The aim is a density of 2.34 g/cm³ (tolerance 0.01 g/cm³) for Na4AsBr (I4/mmm), to be reached by varying the biaxial strain in the (001) plane. Calculations use PBE in GPAW. Only the settings -3, -2, -1 and 0 % are admissible for the calculations.

At -3 %, the initial calculation yields 2.47 g/cm³.
The value obtained so far is too high. It is known that stretching a crystal usually lowers its density, so the search moves to -2 % and obtains 2.42 g/cm³.
Drawing a straight line through the last two results points to about -0.4 %. The run at 0 %, closest to this, gives 2.34 g/cm³.
This lies within the tolerance, and the search ends after three runs.